Goal for SiC (P6_3mc): find the pressure at which its electronic permittivity reaches 7.09, within 0.01. We calculate this with PBEsol in VASP. The available settings are limited to 0, 4, 8 and 12 GPa, and the answer must be sought among these.

Starting point 0 GPa, result 7.21.

Since the first run already used an extreme setting and its value was too high, the search can only move one way. 8 GPa is next and gives 7.13.

From a straight line through the two latest results, the target should be near 12.0 GPa. At 12 GPa, the closest option, the result is 7.09.

Close enough to 7.09, so we're done.

To keep track, the runs just described are listed here in the order they were made.

```
pressure (GPa)  electronic relative permittivity
0                                           7.21
8                                           7.13
12                                          7.09
```